Looking for the right shear modulus among crystals that contain barium

The search is for one of 11 crystals that contain barium with a shear modulus of 45 GPa, give or take 3 GPa. Each candidate is calculated in turn with PBE in the unnamed plane-wave code.

The table below collects the mean nearest-neighbour distance of each candidate, taken from earlier calculations.

| candidate | mean nearest-neighbour distance (Å) |
|---|---|
| Ba2MnHgS4 (P4/mmm) | 2.5812 |
| Ba2TiSnO6 (P4/mmm) | 2.1849 |
| BaSrHf2O6 (Cmmm) | 2.2311 |
| BaSr2Ti3O9 (P-3m1) | 2.1409 |
| BaSrZrTiO6 (F-43m) | 2.1778 |
| Ba2Cd2BiAsF2 (P2_1/m) | 2.7595 |
| Ba2SiN2Cl2 (C2/m) | 2.3850 |
| Ba2TaAlO6 (Fm-3m) | 2.1649 |
| Ba2SrZr3O9 (P4/mmm) | 2.2707 |
| BaSi2 (P4_332) | 2.7693 |
| BaMnBiP (I4/mmm) | 2.8895 |

Among crystals that contain barium, a larger mean nearest-neighbour distance has mostly gone together with a lower shear modulus in earlier results. That helps decide which candidate to try.

The search begins with Ba2MnHgS4, giving 11 GPa. The result is below the target, so we turn to a crystal with a smaller mean nearest-neighbour distance, namely Ba2SiN2Cl2 (2.3850 Å), which gives 13 GPa. The value lies below the target. A crystal with a smaller mean nearest-neighbour distance should help, so BaSr2Ti3O9 (2.1409 Å) is next, giving 107 GPa. On a straight line through the last two results, the target falls at a mean nearest-neighbour distance of about 2.3019 Å. So we try Ba2SrZr3O9, the closest one left at 2.2707 Å, and get 90 GPa. After four runs, the search comes up empty. Going by the results so far and the rule that guided the search, the crystal we want should have a mean nearest-neighbour distance between 2.2707 Å and 2.3850 Å, yet none of the remaining candidates falls in that window. The closest result was that of Ba2SiN2Cl2, at 13 GPa.